In this example we have 8 crystals of space group P3m1 and want to find one whose longitudinal speed of sound is 3.034 km/s, within 0.070 km/s. The longitudinal speed of sound is calculated for one candidate at a time, using PBEsol in SIESTA. The following table lists the candidates together with their mean atomic mass, which is already known.

<table>
<tr><th>candidate</th><th>mean atomic mass (u)</th></tr>
<tr><td>MgSnPbS3</td><td>74.40</td></tr>
<tr><td>MgSnN2</td><td>42.76</td></tr>
<tr><td>Cd2TeS</td><td>96.12</td></tr>
<tr><td>HgCdTe2</td><td>142.05</td></tr>
<tr><td>GaInP2</td><td>61.62</td></tr>
<tr><td>LiYTeSe</td><td>75.60</td></tr>
<tr><td>Cd2SeS</td><td>83.96</td></tr>
<tr><td>Mg2TeS</td><td>52.07</td></tr>
</table>

Earlier work on crystals of space group P3m1 shows a trend that helps here, since a higher mean atomic mass tends to come with a lower longitudinal speed of sound. Following this trend, we can pick the next candidate more sensibly.

To get started, we calculate Cd2SeS and obtain 3.851 km/s. The result is too high. Following our rule, we turn to Cd2TeS, which has a higher mean atomic mass of 96.12 u, and obtain 3.503 km/s. Since the result is too high, the next candidate should have a higher mean atomic mass. HgCdTe2, at 142.05 u, gives 3.060 km/s. This crystal therefore meets the target of 3.034 km/s within the tolerance, and the search stops after three runs.